The question now is at which strain along [001] under uniaxial stress the mean nearest-neighbour distance of Co6Si5Ge (Pmm2) reaches 2.324 Å, to within 0.001 Å. I answer it with PBEsol calculations in VASP. Keep in mind that the only settings I am able to compute are -2.25, -1.5, -0.75 and 0 %.

I begin at -0.75 %, which gives 2.334 Å.

So far the result is too high, and I know that stretching a crystal usually moves its atoms apart. That points me to -1.5 %. It gives 2.325 Å.

This is close enough to the target of 2.324 Å, and the search ends after two runs.